Using UPET 0.3.1 with PET-OMAD-S, the maximum zone-centre phonon frequency without LO shift is calculated for one candidate at a time, to find which of 12 crystals of space group P-6m2 has a value of 650.02 cm⁻¹, within 20.00 cm⁻¹. The table below lists the known mean atomic mass for each of the candidates.

| candidate | mean atomic mass (u) |
|---|---|
| Ga2InCuO4 | 47.7 |
| ZrHf3N4 | 85.3 |
| AlGaSbN | 58.1 |
| TiNbAlC | 44.9 |
| K2Be2SbAs | 48.8 |
| ScAlN2 | 25.0 |
| Sc5AlN6 | 28.0 |
| WMo2C3 | 68.6 |
| ZnCu6Ge | 64.9 |
| Nb4PC2S | 57.3 |
| TaWMoN3 | 83.8 |
| ZnCdAsCl | 72.0 |

Earlier results for crystals of space group P-6m2 show that those with a higher mean atomic mass mostly have a lower value of the maximum zone-centre phonon frequency without LO shift. This was used to guide the choice of candidates.

The first calculation is for ZnCdAsCl and gives 241.13 cm⁻¹. Since the result is below the target, a crystal with a lower mean atomic mass is chosen next. This is Sc5AlN6, whose mean atomic mass is 28.0 u, and it gives 757.58 cm⁻¹. The value is too high. The next choice is therefore TiNbAlC, which has a higher mean atomic mass of 44.9 u, and its result is 659.13 cm⁻¹. The result is within the tolerance, which means this crystal is the answer, found after three runs.